**Worked example: a target density among crystals of space group I4/mmm**

Find, among 10 crystals of space group I4/mmm, one with a density of 2.8 g/cm³ within 0.4 g/cm³. Each candidate is calculated in turn with PBE in VASP. Each candidate's mean atomic mass is available from the start:

```
candidate  mean atomic mass (u)
Cd2Te                       117
Hf5H2                       128
B3C                          11
La4O                        114
Bi4O                        170
CoBr4                        76
Ga3N4                        38
BP2                          24
Ti2NbC3                      37
WMo3                        118
```

Earlier results for crystals of space group I4/mmm show that a higher mean atomic mass mostly goes with a higher density. This guides the choice.

Calculating WMo3 first yields a density of 12.1 g/cm³. To bring the value down, we choose a lower mean atomic mass. B3C has 11 u and gives 2.5 g/cm³. The search ends here: this crystal is the one sought, after two runs.